Which of 11 crystals that contain sulfur reaches a maximum zone-centre phonon frequency without LO shift of 337.7 cm⁻¹ within 10.0 cm⁻¹? I address this with r2SCAN calculations in the unnamed code, one candidate after another.

The table gives the volume per atom of every candidate, as obtained in earlier calculations.

\begin{tabular}{lr}
\hline
candidate & volume per atom (Å³) \\
\hline
Ba5SeS4 (C2/m) & 33.85 \\
TiCdCu2S4 (I-42m) & 20.08 \\
BeAg2GeS4 (I-4) & 19.76 \\
ZnCd3S4 (I-42m) & 23.78 \\
Hg5TeSeS3 (R3m) & 28.51 \\
La4TeSO4 (Cmmm) & 21.24 \\
ZnBeS2 (R3m) & 16.98 \\
Zn2Sn3S5 (I4/mmm) & 22.29 \\
Ga2S3 (Cc) & 21.97 \\
Zn3TeSeS (P3m1) & 23.52 \\
LiTaCu2S4 (P-42m) & 22.82 \\
\hline
\end{tabular}

In earlier results for crystals that contain sulfur, candidates with a larger volume per atom mostly showed a lower maximum zone-centre phonon frequency without LO shift. I choose the next candidate accordingly.

I begin with ZnCd3S4 and find a maximum zone-centre phonon frequency without LO shift of 301.6 cm⁻¹. The value lies below the target, so I select Zn2Sn3S5, with a smaller volume per atom of 22.29 Å³. I find 311.2 cm⁻¹. Following a straight line through the last two results, the target should lie near a volume per atom of 18.18 Å³. The closest remaining candidate, ZnBeS2 at 16.98 Å³, gives 570.7 cm⁻¹. A linear estimate from the last two points gives a volume per atom of about 21.75 Å³. I therefore calculate Ga2S3, with 21.97 Å³ the closest remaining, and get 404.9 cm⁻¹. I conclude the search after four runs without finding the wanted crystal. The search rule, together with the computed values, places the required volume per atom between 21.97 Å³ and 22.29 Å³, and none of the candidates not yet tried lies there. Of all results, the value for Zn2Sn3S5, 311.2 cm⁻¹, came closest.